### Search over share of Se replaced by S for a chosen lattice parameter b of Cd3HgSe4 (Pm)

I search for the share of Se replaced by S that gives Cd3HgSe4 (Pm) a lattice parameter b of 4.2189 Å (tolerance 0.0090 Å), calculating with PBE in VASP 6.6.1. I can only run the calculations at 0, 25, 50, 75 and 100 %.

Run 1, at 50 %, gives 4.3027 Å. That is too high, and one run does not tell me which way to move, so I try 75 % next. It gives 4.2588 Å. The linear estimate from the last two runs is about 98 %. Nearest setting available: 100 %. Result: 4.2140 Å. This is close enough to 4.2189 Å, and the search ends.

For reference, here are all the runs, in the order I ran them.

```
share replaced (%),b (Å)
50,4.3027
75,4.2588
100,4.2140
```